## Biaxial strain in the (110) plane as a control parameter for the density of states near the Fermi level of Ba2LuCu3O6 (P4/mmm)

At which biaxial strain in the (110) plane does the density of states near the Fermi level of Ba2LuCu3O6 (P4/mmm) come to 0.404 states/eV per atom, within 0.007 states/eV per atom? This is determined from r2SCAN calculations carried out in the unnamed plane-wave code. Within the present scheme, calculations are possible exclusively at -2, -1, 0, +1 and +2 %.

At 0 %, the first calculation yields 0.359 states/eV per atom. This is below the target. To establish which way the value changes, a second run is made at −1 %, with the result 0.319 states/eV per atom. From a linear estimate based on the last two runs, the target lies at about +1.1 %. The next run is therefore made at +1 %, the nearest available setting, and gives 0.389 states/eV per atom. The last step was in the correct direction but too small. A further step to +2 % yields 0.408 states/eV per atom. The result is within the tolerance, so the search is complete after four runs.